Which of 12 crystals that contain silicon has a volume per atom of 16.299 Å³, within 0.200 Å³, is determined by calculating the volume per atom of one candidate at a time with TM in VASP 6.6.1.

Known values of the mean atomic mass are available for all candidates and are given in the following table.

```
candidate	structure	mean atomic mass (u)
Ti6Si2Ge	P-62m	46
TaSiGe	F222	94
ZrTaCo4Si4	Cmmm	62
ZrSiO4	I4_1/amd	31
Zr2SiGeO8	I-4m2	34
ZnCo2Si	P4/mmm	53
Mo6Si2Ge	P-62m	78
Si3GeO8	Cmmm	24
TiTaSi4	Amm2	57
Ta6Si2Ge	P-62m	135
GaSiCN	P3m1	31
MnSi2	P4/mmm	37
```

The selection relies on a trend seen in earlier results for crystals that contain silicon: a higher mean atomic mass mostly accompanies a larger volume per atom. The first candidate is ZrSiO4, with a calculated volume per atom of 11.018 Å³. This is below the target, so a crystal with a higher mean atomic mass is taken next: TaSiGe, with a mean atomic mass of 94 u. It gives 15.066 Å³. Since the value falls short of the target, the search moves to a higher mean atomic mass and takes Ta6Si2Ge (135 u). Its result is 16.323 Å³. The value is within the tolerance of the target, so this is the crystal that was looked for, and three runs were needed.